For YScAlN3 (Imm2), we look for the pressure at which the lattice parameter c equals 9.385 Å to within 0.008 Å. Each run uses PBEsol in VASP 6.6.1. The available runs cover 0, 4, 8 and 12 GPa and no other settings.

We start at 0 GPa and obtain 9.441 Å. The value so far is too high. Since pressure usually shortens the lattice parameters, the next run moves to 8 GPa. It gives 9.335 Å. The straight line through the last two results meets the target at roughly 4.2 GPa. Running at the nearest setting, 4 GPa, gives 9.386 Å. This is within the tolerance, so the search stops here.